**A target formation energy in crystals of space group P3m1 that contain nitrogen**

So we have 10 crystals of space group P3m1 that contain nitrogen to pick from. Target formation energy: -0.57 eV/atom, tolerance 0.04 eV/atom. Calculations are PBE in VASP 6.6.1, one crystal at a time.

For each candidate we already know the mean atomic mass. Here it is:

```
candidate  mean atomic mass (u)
Ti2NbMoN4                    43
Al2InB3N6                    24
AlGa3Sb3N                    77
W2MoN3                       84
Nb2WCN2                      68
EuSnAsN                      90
Zn2BrN                       56
Ta2Mo3CN4                    72
VCrMo4N6                     48
CdGeAsN                      68
```

Earlier results on crystals of space group P3m1 that contain nitrogen tell us something. Mean atomic masses and formation energies mostly rise together there. A higher mean atomic mass points to a higher formation energy. That guides the search. For W2MoN3, the formation energy is -0.11 eV/atom. That's our starting point. The value is too high, so we move to a lower mean atomic mass. We take Zn2BrN (56 u) and get -0.18 eV/atom. That's above the target. We go for a lower mean atomic mass: Ti2NbMoN4, with 43 u. Result: -1.09 eV/atom. A linear estimate from the last two results says: mean atomic mass near 50 u. The nearest candidate left is VCrMo4N6, with 48 u. Result: -0.54 eV/atom. This crystal fits. The search ends here.